From a set of 15 crystals that contain magnesium, a crystal with a formation energy of -0.9252 eV/atom is sought, with a tolerance of 0.0600 eV/atom. The formation energy is computed for one candidate at a time using PBEsol in Quantum ESPRESSO. The mean nearest-neighbour distance of each candidate is known from earlier calculations and is listed below.

```
candidate,structure,mean nearest-neighbour distance (Å)
NaMgSb,P4/nmm,2.98
Mg2Cd4Te3Se3,P3m1,2.66
MgGeAs2,P3m1,2.45
Mg3ZnSe4,C2/m,2.68
MgZn3S4,P3m1,2.33
MgZnGeO3,P3m1,2.00
MgZn3Ge4O12,C2,1.81
MgHgO2,R-3m,2.01
MgZn2O3,P31m,1.97
Cs2MgZnF6,Fm-3m,2.26
Mg3H2Cl4,I4/mmm,2.13
Y2MgNiCu,Cmmm,2.73
MgScAg2,Heusler,2.88
Mg3TeSe2,P3m1,2.60
Mg2MoN2Cl,P-6m2,2.17
```

Among crystals that contain magnesium, a larger mean nearest-neighbour distance has mostly been found together with a higher formation energy in earlier results, and the search is directed accordingly.

The first candidate is MgHgO2, whose formation energy comes out as -1.5969 eV/atom. Since the result falls short of the target, the next candidate should have a larger mean nearest-neighbour distance. MgZn3S4, at 2.33 Å, is selected and yields -0.9609 eV/atom. This crystal meets the criterion, and no further candidates need to be examined.